This memo describes a search among 10 crystals of three elements for a crystal whose minimum direct gap is 2.51 eV, within 0.10 eV. Each candidate is calculated in turn with r2SCAN+D4 in VASP 6.6.1. Before these calculations, the structures were relaxed with PBE+D3(BJ). For each candidate, the mean atomic mass is already known and is given in the following table.

```
candidate,mean atomic mass (u)
Bi3SbTe6 (Cm),151.4
Al2SeS (R3m),41.2
BiClO (Pnma),86.8
Bi2I5Br (Cm),141.5
BSbN2 (R3),40.1
CuTe2I (P2_1/c),111.4
AlInSe3 (Cm),75.7
LiIO4 (I4_1/a),33.0
Ga3InSe4 (P3m1),80.0
BiSbTe3 (C2/m),142.7
```

For crystals of three elements, earlier results indicate that the minimum direct gap is mostly smaller where the mean atomic mass is higher. The choice of candidates follows this trend.

The search begins with BiClO. Its minimum direct gap is 3.74 eV. Since the value is too high, the next choice is Bi2I5Br, with a higher mean atomic mass of 141.5 u. The result is 2.54 eV. With this result, the search for a crystal near 2.51 eV is complete.